Here we search 15 crystals that contain gallium for one whose band gap comes to 0.474 eV within 0.100 eV. Calculations with LDA in GPAW with local orbitals are run for one candidate at a time. Keep in mind that a different method, r2SCAN, was used to relax the crystal structures before these calculations were done.

For each candidate we already know the mean atomic mass, as the following table shows.

| candidate | mean atomic mass (u) |
|---|---|
| Ga2Se3 (Imm2) | 75 |
| GaAl3N4 (P3m1) | 26 |
| Al2Ga5InSb2P6 (Fmm2) | 59 |
| GaIn3Te4 (Cmcm) | 116 |
| AlGa3SbN3 (Pmm2) | 50 |
| GaAl3N4 (Pm) | 26 |
| GaP (zinc blende) | 50 |
| GaInP2 (R3m) | 62 |
| Ga2S3 (Imm2) | 47 |
| Nb6AlGa (Pm-3) | 82 |
| Ga3In5Te8 (C2) | 113 |
| GaInSe3 (P6_3/mmc) | 84 |
| GaAlAs2 (I-42d) | 62 |
| Nb3Ga (Pm-3n) | 87 |
| LiZnGa2 (P2/m) | 53 |

Among crystals that contain gallium, earlier results show that the band gap is mostly smaller when the mean atomic mass is higher. This guided which candidate we tried. We begin the search with Ga2Se3 and obtain a band gap of 0.348 eV. That lies below the target, so we move to GaInP2, which has a lower mean atomic mass of 62 u. The calculation gives 0.540 eV. This is the crystal we were looking for, so the search ends here after two runs.